We seek, among 10 crystals of space group Pm that contain nitrogen, a crystal whose shear modulus equals 118 GPa to within 3 GPa, calculating the shear modulus of each candidate in turn with UPET 0.3.1 using PET-MAD-S 1.6.

The volume per atom of each candidate is known from earlier calculations and is listed in the following table.

| candidate | volume per atom (Å³) |
|---|---|
| Ta8CN7 | 13.1 |
| Si3GeSn2N8 | 12.5 |
| YAl4Ga3N8 | 11.6 |
| Y2Sc3Al2InN8 | 11.5 |
| Ta2WMoCN | 12.9 |
| YAlGa2N4 | 12.7 |
| TaNb4C2N3 | 11.1 |
| Al4Ga2In2As5N3 | 18.7 |
| AlGa5As3P2N | 19.8 |
| Hf2Ti3Mo3N8 | 10.4 |

Since earlier results for crystals of space group Pm that contain nitrogen show that those with a larger volume per atom mostly have a lower shear modulus, the volume per atom of each candidate offered a guide to where its shear modulus would lie.

The first calculation, for Si3GeSn2N8, returns 75 GPa. Because the last value is too low, Hf2Ti3Mo3N8 is chosen next for its smaller volume per atom of 10.4 Å³, yielding 118 GPa. This value matches the target of 118 GPa within the tolerance, so this crystal is the one sought.